Question: which of 13 crystals that contain lithium reaches a minimum direct gap of 1.479 eV, within 0.100 eV? Candidates are taken one by one and calculated with PBEsol in VASP 6.6.1. For each candidate, the formation energy is already available from earlier work. The table lists them.

| candidate | structure | formation energy (eV/atom) |
|---|---|---|
| LiAgP2S6 | C2 | -0.39 |
| Li3N | ReO3 type | -0.41 |
| Rb2LiRhCl6 | P-3m1 | -1.51 |
| Li8PbO6 | R-3 | -1.77 |
| LiAu7O4 | C2/m | -0.16 |
| KLiS | P6_3/mmc | -1.20 |
| LiZnPO4 | Pnma | -2.19 |
| LiCuI2 | Pmn2_1 | -0.81 |
| LiAgB2Te4 | I-4 | 0.01 |
| LiIn5Te8 | C2 | -0.35 |
| Li2ZnSiS4 | I-4 | -1.04 |
| LiAgCO3 | Cc | -1.35 |
| Li5PO | F-43m | -0.78 |

In previous results for crystals that contain lithium, the minimum direct gap is mostly smaller when the formation energy is higher. That trend guides which candidate to try.

We start with LiCuI2. Its minimum direct gap comes out as 1.957 eV.

Since the value lies above the target, we take Li3N, whose formation energy is higher at -0.41 eV/atom. Its result is 1.668 eV.

A straight line through the last two results puts the target at a formation energy of about -0.15 eV/atom. Of the crystals left, LiAu7O4 comes nearest, at -0.16 eV/atom, and gives 0.437 eV.

Below the target. Next is LiAgP2S6, with a formation energy of -0.39 eV/atom, which is lower. The calculation gives 1.481 eV.

The calculation for LiAgP2S6 gives 1.481 eV, which meets the target. This took four runs.